## Screening crystals of space group P1 for a target transverse speed of sound

The question addressed here is which of 12 crystals of space group P1 has a transverse speed of sound of 3.47 km/s, within 0.07 km/s. The transverse speed of sound is calculated with PET-OMat-S in UPET, one candidate at a time. For each candidate, the volume per atom has been obtained in earlier calculations. These values are as follows.

```
candidate,volume per atom (Å³)
CrW4MoN6,10.0
TlAgTeS,31.1
Zn2HgSe3,23.4
TaVMoO8,13.8
Al3In2BN6,11.1
BeCu2GeTeSe3,22.1
Y2Ga9InN12,13.1
AlGaIn2Se3S3,22.4
CuAg2HgAs2S6,22.4
Si3Ge2Sn2PbC4,17.2
AlGa5Sb2As4,25.7
Ba4SnPb3S8,31.8
```

Earlier results for crystals of space group P1 show that those with a larger volume per atom mostly have a lower transverse speed of sound. This guides the choice of candidates.

The first crystal calculated is Si3Ge2Sn2PbC4, with the result 2.54 km/s.

As the value falls short of the target, the next candidate is chosen with a smaller volume per atom. This is Al3In2BN6 (11.1 Å³), which yields 4.66 km/s.

A straight line through the last two results puts the target at a volume per atom of about 14.5 Å³. Of those left, TaVMoO8 comes nearest (13.8 Å³), and it gives 3.28 km/s.

A straight line through the last two results puts the target at a volume per atom of about 13.4 Å³. Y2Ga9InN12 comes nearest among those left, at 13.1 Å³. It gives 3.44 km/s.

Having reached the target after four runs, the search ends with this crystal.